# Tuning the density of W4Se7S (Cm): a search over strain along [100] under uniaxial stress

The aim is to find the strain along [100] under uniaxial stress at which the density of W4Se7S (Cm) reaches 9.703 g/cm³, to within 0.020 g/cm³. This is determined from calculations with GFN1-xTB in tblite 0.8.0. Calculations are available only at -1.5, 0, +1.5 and +3 %.

A first run at 0 % yields 9.827 g/cm³. At this stage the result is too high. It is known that stretching a crystal usually lowers its density, so the search moved to +3 %, which gave 9.611 g/cm³.

The last two runs, joined by a straight line, reach the target at approximately +1.7 %. The next run is therefore at +1.5 %, which gives 9.716 g/cm³. As this is within the tolerance around the target, the search ends.